Setting the density of WMo4As4P (Cm): a search over biaxial strain in the (001) plane

At which biaxial strain in the (001) plane does the density of WMo4As4P (Cm) reach 9.412 g/cm³, within 0.020 g/cm³? This is answered with LDA calculations in SIESTA. The available settings are limited to 0, +0.8, +1.6 and +2.4 %.

First run, at 0 %: 9.638 g/cm³. Stretching a crystal usually lowers its density. With the value too high, the next run uses +1.6 % and gives 9.451 g/cm³. Not far enough yet. Continuing in the same direction to +2.4 %: 9.359 g/cm³. Result: no suitable setting. The target, 9.412 g/cm³, is bracketed by +1.6 % and +2.4 %, which are adjacent among the available settings. Neither is within tolerance. The nearest value, 9.451 g/cm³, comes from +1.6 %. Interpolating linearly gives about +1.94 %.